Finding the biaxial strain in its plane at which ZrHf4Se10 (single layer) reached a chosen minimum direct gap

The task was to find the biaxial strain in its plane that brought the minimum direct gap of ZrHf4Se10 (single layer) to 1.411 eV, within 0.020 eV. Each run was an r2SCAN calculation done in VASP. We restricted ourselves to 0, +1.2, +2.4 and +4.8 %, because no calculations could be carried out at any other setting.

We started at 0 % and got 0.969 eV. We had started at one end of the range, and the result there was already too low. Because no setting lay further out on that side, the search could only continue in the other direction. The next run used +2.4 % and returned 1.221 eV. Using a linear estimate from the last two runs, we expected the target at about +4.2 %. The run at +4.8 %, the nearest available setting, gave 1.422 eV. This was within the tolerance, so the search stopped here.